To establish the share of Al replaced by Sn at which the lattice parameter c of Ta3Al5 (Pmmm) equaled 8.354 Å to within 0.006 Å, a series of PBE calculations was run in VASP 6.6.1. Only the settings 0, 5, 10 and 20 % were available for the calculations.

We started at 10 % and obtained 8.366 Å. The first value was too high. To find the direction of change, a run at 5 % was added, yielding 8.352 Å. This value fell within the tolerance, so the search was concluded after two runs. Exactly 8.354 Å would be reached at about 5.71 %, as estimated by interpolation between the runs.